This section describes a search for the strain along [010] under uniaxial stress that brings the volume per atom of Mg5Zn2O7 (C2/m) to 9.586 Å³, within a tolerance of 0.010 Å³. All runs used PBEsol in the unnamed plane-wave code. Only the settings 0, +1.5, +3 and +4.5 % are accessible in these calculations.

Starting at 0 %, we obtain 9.456 Å³. At this point the value is too low. It is known that stretching a crystal usually gives it more volume. Following this, we chose +3 %, which gives 9.589 Å³. This is within the tolerance, so the search is complete. Interpolation between the runs suggests that the value equals 9.586 Å³ at about +2.93 %.